Which of 11 crystals of space group R3 has a minimum direct gap of 3.0 eV, within 0.2 eV? Candidates are calculated one after another with mBJ in VASP. The crystal structures had been relaxed with PBE before these calculations. For every candidate the mean atomic mass is already available:

```
candidate  mean atomic mass (u)
Li2NbAsO6                 27.77
In6SbAs4P                 95.11
MgTi2GeO6                 28.87
NbCuWO6                   48.48
TaNbAg2O6                 58.56
Ca2TiGeO6                 29.66
Al3GaS6                   34.30
Ta2AgHO6                  56.68
HfZn2SnO6                 52.40
Sc2GaInO6                 37.04
Li2HfWS6                  56.86
```

In earlier results for crystals of space group R3, crystals whose mean atomic mass is higher mostly had a smaller minimum direct gap. The search follows this rule within the family. Li2NbAsO6 comes first. Its minimum direct gap is 4.1 eV. Since the result exceeds the target, Sc2GaInO6 follows, its mean atomic mass being higher at 37.04 u. The result is 5.2 eV. The rule of thumb fails for Sc2GaInO6, whose result moved away from the target. The search continues with this in mind, as mean atomic mass is not all that matters. Since the result exceeds the target, TaNbAg2O6 follows, its mean atomic mass being higher at 58.56 u. The result is 2.1 eV. Joining the two latest results by a straight line points to a mean atomic mass of roughly 52.31 u. HfZn2SnO6, with 52.40 u, is nearest among those left and yields 4.2 eV. From a linear estimate the target lies near a mean atomic mass of 55.92 u. Among the candidates left, Ta2AgHO6 at 56.68 u is closest. It returns 2.9 eV. This is the crystal the search was looking for, found after five runs.